I sought the pressure at which the change in volume per atom of CdSe (zinc blende) reaches -6.1 % within 0.4 %, using PBEsol calculations in Quantum ESPRESSO 7.5. Calculations can be carried out only at the following settings: 2, 4, 6 and 8 GPa.

I started the search at 2 GPa, which gave -3.4 %. Starting from an extreme setting gave a value that was too high. With every remaining setting on one side, 6 GPa was tried next, and the result was -8.8 %.

A linear estimate from the last two runs places the target near 4.0 GPa. I therefore ran at 4 GPa, the closest setting available, and obtained -6.3 %. With this value inside the tolerance, I stopped the search after three runs in total.